The density of ZrSiO4 (I4_1/amd) is to be brought to 5.021 g/cm³, within 0.020 g/cm³, by choosing the pressure. PBEsol calculations in VASP 6.6.1 are used. Runs can be made at 0, 5, 10 and 20 GPa only.

The search starts at 0 GPa. This gives 4.644 g/cm³. The last result was too low. In general, pressure raises the density. This led to 10 GPa as the next setting, with a result of 4.840 g/cm³.

A linear estimate from the last two runs puts the target near 19.2 GPa. The closest setting is 20 GPa, which gives 5.011 g/cm³. This is within the tolerance, and the search ended.